Using PET-OMat-S in UPET, I search for the pressure that gives MnFeNiPt (Pmmm) a lattice parameter c of 3.730 Å, with a tolerance of 0.001 Å. The available settings are 0, 1.5, 3 and 4.5 GPa. I cannot run the calculation at any other value.

Starting at 0 GPa, I get 3.738 Å. At this point the result was too high. It is known that pressure usually shortens the lattice parameters, so the next run used 1.5 GPa and gave 3.729 Å. The search is complete after two runs, as the result falls within the tolerance. If I interpolate between the runs, exactly 3.730 Å corresponds to roughly 1.33 GPa.